# Selecting crystals of three elements by their minimum direct gap

The aim was to find which of 13 crystals of three elements has a minimum direct gap of 3.19 eV, within 0.07 eV. Candidates were calculated one after another using B3PW91 in PySCF 2.15.1. Before these calculations, the structures were relaxed with PBEsol, which is a different method.

The candidates and their known mean atomic mass are listed below.

| candidate | mean atomic mass (u) |
|---|---|
| Al4Sb3As (P-43m) | 69 |
| GaBP2 (P-4m2) | 36 |
| GaAlAs2 (Pmc2_1) | 62 |
| Al2SbP (P-4m2) | 52 |
| KNbO3 (Amm2) | 36 |
| Li2SiN2 (I4/mmm) | 14 |
| Pb2SbI (P3m1) | 166 |
| KNa2P (Heusler) | 29 |
| InAlSb2 (P-4m2) | 96 |
| Al3AsP2 (I-4m2) | 36 |
| GaAlAs2 (P-4m2) | 62 |
| KNa2Sb (Heusler) | 52 |
| HfTiS4 (I-4) | 59 |

The search is guided by a trend seen in earlier results for crystals of three elements. In these, a higher mean atomic mass is mostly accompanied by a smaller minimum direct gap. The first calculation, for Al3AsP2, gave 3.10 eV. Since the value was below the target, we chose a crystal with a lower mean atomic mass. The choice was KNa2P, at 29 u, which gave 2.27 eV. KNa2P did not follow the rule of thumb, since its result lay further from the target. The mean atomic mass is thus only a partial guide. With the result below the target, we turned to Li2SiN2, whose mean atomic mass of 14 u is lower. It yielded 3.16 eV. It is therefore the crystal that was looked for. The search required three runs.